# Which of the crystals that contain gold meets a target band gap

Target: a band gap of 2.75 eV, within 0.09 eV. Candidates: 12 crystals that contain gold. Method: HSE06@PBE in GPAW, one candidate per run. The crystal structures were relaxed beforehand with PBE. The mean atomic mass is already known for every candidate:

\begin{tabular}{lrr}
\hline
candidate & structure & mean atomic mass (u) \\
\hline
Ag3AuAs4O12 & C2 & 50.6 \\
LiAuTe & Fddd & 110.5 \\
Au2SbAsO8 & C2 & 59.9 \\
KAuO5 & Ibam & 45.2 \\
K4AgAuSb2 & C2/m & 88.1 \\
KLiAu2S2 & Amm2 & 84.0 \\
Rb3Au3Sb2 & R-3m & 136.4 \\
Cs2Au2I5Br & Fmm2 & 137.4 \\
Cs2InAuBr6 & Pmn2\_1 & 105.7 \\
LiAuO & Fddd & 73.3 \\
AuBS2 & I-42d & 68.0 \\
Au2AsPO8 & C2 & 52.3 \\
\hline
\end{tabular}

The choice draws on earlier results for crystals that contain gold: there, a higher mean atomic mass usually comes with a smaller band gap.

The first run, on Rb3Au3Sb2, yields 1.67 eV. Since the result lies below the target, K4AgAuSb2 comes next, with a lower mean atomic mass of 88.1 u. Its value is 1.57 eV. Against the rule of thumb, K4AgAuSb2 lands further from the target. The mean atomic mass alone does not decide the outcome, and the search continues. A lower mean atomic mass should raise the result, so KAuO5 (45.2 u) follows and gives 3.04 eV. Drawing a straight line through the two latest points gives a mean atomic mass near 53.7 u, so Au2AsPO8 (52.3 u) is next. It gives 3.51 eV. For Au2AsPO8, the result moved away from the target. The mean atomic mass is only a rough guide, and another candidate comes next. Since the result lies above the target, KLiAu2S2 comes next, with a higher mean atomic mass of 84.0 u. Its value is 2.74 eV. With this result, the crystal sought is found after five runs.